The aim was to find, among 11 crystals with the rock-salt structure, a crystal whose density equals 5.89 g/cm³ to within 0.30 g/cm³. Each candidate was calculated in turn using MS2 in GPAW 26.7.0. Below, the candidates are listed together with their previously known mean atomic mass.

```
candidate  mean atomic mass (u)
YAs                        81.9
GeSe                       75.8
GaP                        50.3
GeTe                      100.1
LiH                         4.0
HfC                        95.3
SrO                        51.8
KBr                        59.5
ZrC                        51.6
AuCl                      116.2
TiC                        29.9
```

Earlier data for crystals with the rock-salt structure suggest that the mean atomic mass and the density vary together: where the mean atomic mass is higher, the density is mostly higher as well. The choice of candidates followed this pattern.

The first candidate, GaP, gave a density of 4.97 g/cm³. Since the value was too low, SrO was calculated next, its mean atomic mass of 51.8 u being higher. The result was 4.99 g/cm³. With the result below the target, the search moved to KBr, whose mean atomic mass is higher at 59.5 u, and obtained 2.75 g/cm³. The calculation for KBr moved the result in the wrong direction, showing that other factors besides the mean atomic mass play a part. The search went on. To raise the value, a candidate with a higher mean atomic mass was selected. HfC, with 95.3 u, gave 12.80 g/cm³. Linear estimation from the two most recent results points to a mean atomic mass of about 70.7 u. Among the remaining crystals, GeSe, with 75.8 u, is closest and gave 5.82 g/cm³. This crystal thus satisfies the target of 5.89 g/cm³ and concludes the search.